For PbZrO3 (P4mm), the biaxial strain in the (100) plane giving a volume per atom of 14.890 Å³ (within 0.030 Å³) is determined by a series of PBE runs in VASP. No settings other than -1.5, -0.75, 0, +0.75 and +1.5 % were considered in the runs.

The search is started at 0 %, which gives 14.974 Å³. The result is too high, and stretching a crystal usually gives it more volume. The next setting is therefore -1.5 %, for which 14.678 Å³ is obtained.

A linear estimate from the last two runs places the target at about -0.43 %, so the nearest available setting, -0.75 %, is used. It gives 14.826 Å³. The search ends without a match. Between the adjacent settings -0.75 % and 0 % the target of 14.890 Å³ is crossed, but both results are outside the tolerance. The nearest is -0.75 % with 14.826 Å³, and interpolation suggests about -0.43 %.